Adjustment of pressure to reach a specified volume per atom for SrBiNO2 (I4/mcm)

The pressure required for the volume per atom of SrBiNO2 (I4/mcm) to reach 14.14 Å³, within a tolerance of 0.04 Å³, is located by a series of PBEsol runs in GPAW 26.7.0. The accessible settings were limited to 0, 2.5, 5 and 7.5 GPa, and no intermediate values were considered.

A value of 14.44 Å³ results from the initial calculation at 2.5 GPa. 5 GPa was tried next, because the value so far was too high and pressure lowers the volume per atom. It gave 14.16 Å³. The tolerance is therefore satisfied, and the search was completed after two runs.